Candidates are taken from 14 crystals of two elements and calculated one by one with VASP at the HSEsol level, until one has a minimum direct gap within 0.1 eV of 0.7 eV. Structure relaxation was carried out with r2SCAN prior to the calculations reported here.

Mean atomic mass is already known for each candidate:

| candidate | structure | mean atomic mass (u) |
|---|---|---|
| GeC | wurtzite | 42 |
| MgS | wurtzite | 28 |
| SiGe3 | P-6m2 | 61 |
| Si5Ge | P-3m1 | 36 |
| IrSb3 | Im-3 | 139 |
| AlSb | wurtzite | 74 |
| SiSn | wurtzite | 73 |
| BaTe | rock salt | 132 |
| Si3P4 | P-43m | 30 |
| AlP | zinc blende | 29 |
| Ga2O3 | C2/m | 37 |
| IrP3 | Im-3 | 71 |
| TiO2 | I4_1/amd | 27 |
| BaO | rock salt | 77 |

Trend used for selection, valid for crystals of two elements: a higher mean atomic mass usually goes with a smaller minimum direct gap, according to earlier results. The first candidate is AlSb. Its minimum direct gap is 1.6 eV. The result exceeds the target. The next choice, BaO, has a higher mean atomic mass of 77 u and gives 3.2 eV. The result for BaO moved away from the target, contrary to the rule of thumb. Mean atomic mass is therefore not the only factor. Since the value is above the target, IrSb3 is chosen for its higher mean atomic mass (139 u). Result: 0.7 eV. With 0.7 eV, IrSb3 meets the target of 0.7 eV after three runs.